The task is to find, among 12 films that contain zinc, a crystal whose surface energy lies within 0.060 J/m² of 0.619 J/m². Candidates are calculated one after the other with r2SCAN+rVV10 in the unnamed code.

The table below collects the mean nearest-neighbour distance of the candidates, as found in earlier calculations.

| candidate | crystal structure | film | mean nearest-neighbour distance (Å) |
|---|---|---|---|
| MgZn2CdO4(010) | Amm2 | 12.0 Å | 1.9377 |
| ZnTe(11-20) | P6_422 | 11.4 Å | 2.6121 |
| LaZnPO(100) | P4/nmm | 8.0 Å | 2.3227 |
| Mg2ZnO3(010) | Immm | 4.3 Å | 2.0976 |
| ZrZnN2(11-20) | P3m1 | 8.2 Å | 1.9639 |
| Zn2AsBr(11-20) | R3m | 10.1 Å | 2.3896 |
| ZnSnAsP(010) | Cc | 4.1 Å | 2.3841 |
| ZnInAsTe(11-20) | R3m | 10.7 Å | 2.5179 |
| InGaZnO4(11-20) | R3m | 5.0 Å | 1.9288 |
| HgZnTe2(11-20) | R3m | 9.0 Å | 2.6474 |
| ZnS(11-20) | wurtzite | 7.7 Å | 2.2657 |
| ZnMoO4(001) | P2/c | 9.7 Å | 1.8136 |

Since earlier results for films that contain zinc show that those with a larger mean nearest-neighbour distance mostly have a lower surface energy, the mean nearest-neighbour distance of each candidate offered a guide to where its surface energy would lie. The first candidate is ZrZnN2(11-20), and its surface energy comes out as 1.866 J/m². The result is too high. Turning to a larger mean nearest-neighbour distance, the next candidate is ZnInAsTe(11-20) (2.5179 Å), which gives 0.577 J/m². The crystal therefore meets the condition, and no further candidates need to be checked.